Finding a crystal with a wanted formation energy among crystals of four elements

The aim is to find, among 11 crystals of four elements, one with a formation energy of -0.7038 eV/atom (tolerance 0.0500 eV/atom). Each candidate is calculated in turn with LDA in GPAW 26.7.0.

Known values of the mean atomic mass for the candidates:

\begin{tabular}{lrr}
\hline
candidate & structure & mean atomic mass (u) \\
\hline
SiSnPbC & Pmm2 & 91.5 \\
Ni2PdRuGe4 & Pm & 76.9 \\
CoNiSiGe & P4mm & 54.6 \\
NaCNO & R3m & 16.3 \\
Zr2TiWSi4 & Pm & 65.8 \\
Al2InSb2As & Imm2 & 81.2 \\
HfNb3CN3 & Pm-3m & 63.9 \\
Hf3TiSi2C6 & P31m & 59.3 \\
ZnAu2SnO4 & P-3m1 & 80.3 \\
TaCo3CuW & R3m & 100.9 \\
ZrHfTi2N4 & P2/m & 52.7 \\
\hline
\end{tabular}

Earlier results for crystals of four elements show that those with a higher mean atomic mass mostly have a higher formation energy, which guides the choice.

For Ni2PdRuGe4, the first candidate, the result is -0.3856 eV/atom. Above the target, hence Zr2TiWSi4 next, whose mean atomic mass of 65.8 u is lower. Result: -0.6861 eV/atom. The result is within tolerance, so this is the crystal sought, and the search ends after two runs.